The question here is which thickness of a film with (010) faces brings the density of states near the Fermi level of NbVS4 (Cmmm) to 0.611 states/eV per atom, within 0.030 states/eV per atom. We answer it with PBEsol calculations in GPAW 26.7.0. The choice is limited to the settings that can actually be calculated, namely 4.1, 8.3, 12.4 and 16.6 Å.

At 4.1 Å, the first calculation comes out at 1.256 states/eV per atom. The opening run sat at one end of the range of settings, and its value was too high. With only one direction left to explore, we move to 12.4 Å, which produces 0.681 states/eV per atom. This is closer, but not there yet. The next run goes further, to 16.6 Å, and gives 0.616 states/eV per atom. That is close enough, and the search ends.